### A search among crystals of space group P2/m for a prescribed longitudinal speed of sound

This search examines 12 crystals of space group P2/m for a longitudinal speed of sound of 6.21 km/s, with a tolerance of 0.10 km/s. Each candidate is calculated individually with PET-MAD-S 1.6, using UPET 0.3.1. The volume per atom of each candidate is known from earlier calculations and is listed below.

```
candidate     volume per atom (Å³)
TiRu2WO8                      10.7
Ta2NbWS8                      19.0
BaSrSi4                       24.5
Ge2Sn4Te3Se3                  28.2
TiTa2NbC4                     10.9
TaNbRe2                       16.1
ZrHf2N2                       14.1
ZrHfTi2N4                     10.7
TaNbMo2                       16.8
Hf3Ti3CN5                     10.8
Hf3Nb3CN5                     11.4
TiNbRu2O8                     10.8
```

In earlier results for crystals of space group P2/m, the crystals with a larger volume per atom mostly have a lower longitudinal speed of sound. The search makes use of this.

1. The first candidate is TiNbRu2O8, with a calculated longitudinal speed of sound of 7.40 km/s.
2. As the result exceeds the target, the next candidate should have a larger volume per atom. TaNbRe2, at 16.1 Å³, is chosen and yields 4.17 km/s.
3. Drawing a straight line through the two most recent results, one expects the target at a volume per atom of roughly 12.8 Å³. Among those left, ZrHf2N2 (14.1 Å³) is nearest, and its result is 5.25 km/s.
4. A straight line through the last two results puts the target at a volume per atom of about 12.3 Å³. Of the remaining candidates, Hf3Nb3CN5 comes closest, at 11.4 Å³, and gives 5.91 km/s.
5. This is too low, so a crystal with a smaller volume per atom is taken next. The choice is TiTa2NbC4, with a volume per atom of 10.9 Å³, and it gives 6.65 km/s.

No untried candidate has a volume per atom between 10.9 Å³ and 11.4 Å³, which is the range indicated by the results so far and by the rule guiding the search. The search is therefore closed after five runs. The closest result was 5.91 km/s, for Hf3Nb3CN5.